For CdPbH4 (P4/mmm), we search for the pressure that yields a density of 7.95 g/cm³ within 0.05 g/cm³, running PBE calculations in VASP 6.6.1. Only the settings 0, 2, 4, 6 and 8 GPa enter the calculations, so the answer must come from among them.

A first run at 0 GPa returns 7.02 g/cm³. The current result is too low, and pressure raises the density. The next run therefore uses 4 GPa and yields 7.53 g/cm³. The linear estimate from the last two runs points to about 7.3 GPa. We run the nearest available setting, 8 GPa, and obtain 7.94 g/cm³. With 7.94 g/cm³ at 8 GPa, the search reaches its target of 7.95 g/cm³ after three runs.